Finding the biaxial strain in the (100) plane at which Ba2SnPbO6 (P4/mmm) reaches a wanted volume per atom

For Ba2SnPbO6 (P4/mmm), we ask which biaxial strain in the (100) plane gives a volume per atom of 14.64 Å³, with a tolerance of 0.03 Å³, and answer it with PBEsol runs in GPAW. Runs can be performed at -3, -2, -1 and 0 %, but not at any intermediate setting.

Our first run is at -2 % and gives 14.42 Å³.

Because stretching a crystal usually gives it more volume, a value that is too low points toward 0 %. That run gives 14.84 Å³.

Fitting a straight line to the last two runs gives about -1.0 %. Running at -1 %, the nearest setting, yields 14.63 Å³.

The result falls within the tolerance, and no further runs are needed.